## Solution: a crystal among crystals of space group Pm-3m with a set density

Among 11 crystals of space group Pm-3m, we look for one with a density within 0.40 g/cm³ of 11.45 g/cm³. Calculations with RPBE in the unnamed code are run for one candidate at a time.

Each candidate's mean atomic mass is already available, as the table shows.

\begin{tabular}{lr}
\hline
candidate & mean atomic mass (u) \\
\hline
Co & 58.9 \\
Pd & 106.4 \\
Hf & 178.5 \\
Lu & 175.0 \\
Ga & 69.7 \\
Al & 27.0 \\
Ta & 180.9 \\
Y & 88.9 \\
Ru & 101.1 \\
Ba & 137.3 \\
Rb & 85.5 \\
\hline
\end{tabular}

Earlier results for crystals of space group Pm-3m show that those with a higher mean atomic mass mostly have a higher density. This guides the choice.

1. The first candidate is Ta, with a density of 14.29 g/cm³.
2. To bring the value down, we pick a crystal whose mean atomic mass is lower: Lu, at 175.0 u. The result is 8.32 g/cm³.
3. The result is below the target. We therefore turn to a crystal with a higher mean atomic mass, namely Hf (178.5 u), and obtain 11.56 g/cm³.

Its value matches the target of 11.45 g/cm³ within the tolerance, and the search stops after three runs.